The question was which of 13 crystals of space group P4mm that contain copper had a density of 7.2 g/cm³, within 0.2 g/cm³. The density was calculated for one candidate at a time with PBE in GPAW.

The table below gives the mean atomic mass of every candidate, which was known beforehand.

```
candidate     mean atomic mass (u)
SrZrCu4Si4                      55
NbAlNiCu                        61
InCu4Au3Sn4                    120
NiCu2Ag                         73
Al7Cu3Ir2Ru2                    69
AlNiCuW                         83
Cu2PbAsP                        88
Co3Ni3Cu2                       60
TiCoCuRu                        68
MnAlCoCu                        51
Ti2CoCu                         55
CoNiCuPt                        94
TaAlCoCu                        83
```

For crystals of space group P4mm that contain copper, a higher mean atomic mass had mostly coincided with a higher density in earlier results, so candidates were selected with this in mind.

1. First, SrZrCu4Si4 was calculated, with a result of 5.6 g/cm³.
2. The value fell short of the target, and Al7Cu3Ir2Ru2, whose mean atomic mass of 69 u was higher, was calculated next. It gave 8.5 g/cm³.
3. A straight line through the last two results placed the target at a mean atomic mass of about 63 u. Of the remaining candidates, NbAlNiCu came nearest, with 61 u, and gave 7.3 g/cm³.

It was thus the crystal the search had aimed at, and no further candidates were examined.